# Tuning the mean nearest-neighbour distance of Pd6SiGe2 (P-62m) by biaxial strain in the (0001) plane

Target: a mean nearest-neighbour distance of 2.524 Å for Pd6SiGe2 (P-62m), within 0.002 Å. Parameter: biaxial strain in the (0001) plane. Method: PET-MAD-S 1.6 in UPET 0.3.1. Runs are limited to 0, +1.2, +2.4 and +3.6 %.

The search starts at 0 %, with a result of 2.503 Å. The last value is too low. Because stretching a crystal usually moves its atoms apart, the search moves to +1.2 %. The result there is 2.514 Å.

A straight line through the last two runs reaches the target at about +2.3 %. The nearest available setting is +2.4 %, which gives 2.525 Å. The result is within the tolerance, so no further runs are needed. Total: three runs.